Calculations with HSE06 in the unnamed code are used to find the share of Mg replaced by Be at which the band gap of MgC2 (rutile) comes to 3.74 eV, to within 0.05 eV. Structural relaxation had been performed separately, with r2SCAN+rVV10, before the values reported here were computed. Calculations are available only at 0, 25, 50, 75 and 100 %.

At 50 %, the starting point, the calculation gives 3.24 eV.

The value lies below the target, but with only one point the direction in which to proceed is undetermined. A run at 0 % gives 3.73 eV. The result meets the target of 3.74 eV within the tolerance, so the search stops after two runs.